This example searches 11 films that contain nitrogen for a band gap of 3.2 eV, within 0.1 eV. Using the unnamed code with r2SCAN+D3(BJ)-ATM, we calculate the candidates one by one. Each candidate's mean nearest-neighbour distance has been calculated before, and the values are summarised below.

<table>
<tr><th>candidate</th><th>crystal structure</th><th>film</th><th>mean nearest-neighbour distance (Å)</th></tr>
<tr><td>YSc2N3(110)</td><td>–</td><td>9 Å, Y at the surface</td><td>2.212</td></tr>
<tr><td>SiGeN2O(001)</td><td>P2_1</td><td>19.2 Å</td><td>1.690</td></tr>
<tr><td>ScN(001)</td><td>rock salt</td><td>15.8 Å</td><td>2.209</td></tr>
<tr><td>YSc4GaN6(110)</td><td>–</td><td>9 Å, Ga at the surface</td><td>2.163</td></tr>
<tr><td>TaNO(010)</td><td>P2_1/c</td><td>10.1 Å</td><td>1.976</td></tr>
<tr><td>MgGeN2(100)</td><td>Pna2_1</td><td>8.3 Å</td><td>1.843</td></tr>
<tr><td>AlGa4InN6(010)</td><td>Cm</td><td>14.7 Å</td><td>1.910</td></tr>
<tr><td>HfTiN2(001)</td><td>Pmmn</td><td>10.5 Å</td><td>2.159</td></tr>
<tr><td>Hf2CN4(10-11)</td><td>P-3m1</td><td>8.5 Å</td><td>1.705</td></tr>
<tr><td>YSc4AlN6(110)</td><td>–</td><td>9 Å, Al at the surface</td><td>2.113</td></tr>
<tr><td>Sc3InN4(110)</td><td>P4/mmm</td><td>4.6 Å</td><td>2.154</td></tr>
</table>

Since earlier results for films that contain nitrogen show that a larger mean nearest-neighbour distance mostly goes with a smaller band gap, we can use the mean nearest-neighbour distance to guide the choice.

The search starts with Sc3InN4(110), which gives 1.5 eV. That is too low, so the next candidate should have a smaller mean nearest-neighbour distance: MgGeN2(100), at 1.843 Å. It gives 1.7 eV. As the value falls short of the target, a crystal with a smaller mean nearest-neighbour distance is chosen next. This is SiGeN2O(001), at 1.690 Å, and the result is 3.3 eV. This matches the target within the tolerance, so this crystal is the one we were looking for.